Candidates from a set of 10 films that contain tellurium are calculated in turn, with HSE06@PBE in GPAW, until one has an ionisation energy within 0.1 eV of 7.8 eV. All structures had been relaxed with PBE before these calculations.

The table lists the band gap of each candidate, taken from earlier calculations.

| candidate | crystal structure | film | band gap (eV) |
|---|---|---|---|
| TeO2(001) | P2_12_12_1 | 17.6 Å | 4.19 |
| Pb4TeS3(100) | C2/m | 21.3 Å | 1.15 |
| Te5Se(100) | C2 | 11.7 Å | 0.99 |
| Cd3TeSeS(010) | Imm2 | 11.1 Å | 1.71 |
| CdHgTeS(11-20) | – | 8 Å, Te at the surface | 1.38 |
| ZnCdTeSe(11-20) | P3m1 | 6.5 Å | 2.51 |
| Ge2SnTeSe2(11-20) | P3m1 | 8.3 Å | 1.17 |
| Rb2TeCl6(111) | Fm-3m | 6.1 Å | 3.58 |
| Sr3Cd3Ge3Te8Se4(100) | – | 13 Å, Se at the surface | 1.26 |
| TlAgTe(010) | Pnma | 9.9 Å | 1.81 |

In earlier results for films that contain tellurium, the band gap and the ionisation energy mostly rise together: a larger band gap comes with a higher ionisation energy. The search uses this.

For the first candidate, Cd3TeSeS(010), the calculated ionisation energy is 5.9 eV. Since the value is too low, the search moves to a larger band gap. TeO2(001), with 4.19 eV, gives 7.8 eV. This is the crystal sought. The search ends after two runs.